**Search over biaxial strain in the (100) plane for a wanted volume per atom of HfPtSe4 (C2/m)**

The biaxial strain in the (100) plane at which the volume per atom of HfPtSe4 (C2/m) reaches 22.756 Å³, within 0.030 Å³, was determined by calculations with vdW-DF-C09 in SIESTA 5.4.2. Calculations are restricted to the settings -2, -1, 0 and +1 %, and no others can be run.

At −2 %, the first run gave 22.068 Å³. Because the result so far was too low and stretching a crystal usually gives it more volume, −1 % was chosen next. It gave 22.319 Å³. A straight line through the last two results gives about +0.7 % for the target. The nearest available setting is +1 %, which gave 22.767 Å³. This lies within the tolerance, and the search was stopped after three runs.